This record covers a search among 15 crystals that contain selenium for a band gap of 3.77 eV within 0.10 eV. The band gap of each candidate was calculated individually, using HSE06 in VASP. Before these calculations, all structures were relaxed with PBEsol.

The mean atomic mass was known for each candidate in advance:

| candidate | structure | mean atomic mass (u) |
|---|---|---|
| ZnCd3Te2Se2 | Pm | 101.97 |
| Pb2TeSe | P4mm | 155.24 |
| Cd6Te2SeS3 | P3m1 | 92.07 |
| CsK3SeS5 | Cm | 48.95 |
| RbLiSe | P4/nmm | 57.13 |
| CrSe | NiAs type | 65.48 |
| Na3SbSe4 | I-43m | 63.33 |
| Mg2SeS | P6_3mc | 39.91 |
| NiSe | wurtzite | 68.83 |
| ZrVSe4 | Pc | 76.34 |
| ZrCdAu6Se6 | R3 | 132.81 |
| Cd10Hg2Te10SeS | P1 | 121.35 |
| TiSeS | I2_12_12_1 | 52.97 |
| TeSe2 | C2 | 95.18 |
| CdCu4HgSi2Se8 | Pm | 78.45 |

For crystals that contain selenium, earlier results indicated that the band gap was mostly smaller where the mean atomic mass was higher. The search made use of this.

A first calculation for TiSeS returned 1.68 eV.

Too low. The next candidate, Mg2SeS, had a lower mean atomic mass (39.91 u) and gave 3.80 eV.

This crystal fulfilled the target, 3.77 eV, and the search ended after two runs.